**Screening crystals that contain cadmium for a specified formation energy**

Which of 13 crystals that contain cadmium has a formation energy of −0.7045 eV/atom, within 0.0400 eV/atom? To find out, the formation energy was calculated for one candidate after another with r2SCAN in VASP 6.6.1.

The mean nearest-neighbour distance of each candidate is already known from earlier calculations and is listed in the table below.

\begin{tabular}{lrr}
\hline
candidate & structure & mean nearest-neighbour distance (Å) \\
\hline
TiCdN2 & I-42d & 2.014 \\
CdPbTeS & R3m & 2.918 \\
Cd4TeSeS2 & Pm & 2.599 \\
ZnCdSn6Te8 & I4/mmm & 3.046 \\
CaCdBiF & P4/nmm & 2.715 \\
HgCdTe2 & Pmc2\_1 & 2.841 \\
Cd2AsCl & R3m & 2.611 \\
CdCu2GeO4 & I4mm & 2.008 \\
AlCdAsSe & R3m & 2.482 \\
CdHg5Te6 & P31m & 2.846 \\
Mg3CdSe2S2 & Pm & 2.500 \\
Mg5CdTe6 & Cm & 2.799 \\
Cd4SnTe2S3 & I4mm & 2.678 \\
\hline
\end{tabular}

Previous results indicate that, for crystals that contain cadmium, those with a larger mean nearest-neighbour distance tend to have a higher formation energy as well. I used this to select the candidates.

I began with Cd2AsCl, which gives −0.4984 eV/atom. As this is too high, a crystal with a smaller mean nearest-neighbour distance was needed, and AlCdAsSe, at 2.482 Å, gives −0.6784 eV/atom. AlCdAsSe comes out at −0.6784 eV/atom, which meets the target of −0.7045 eV/atom, so two runs were enough.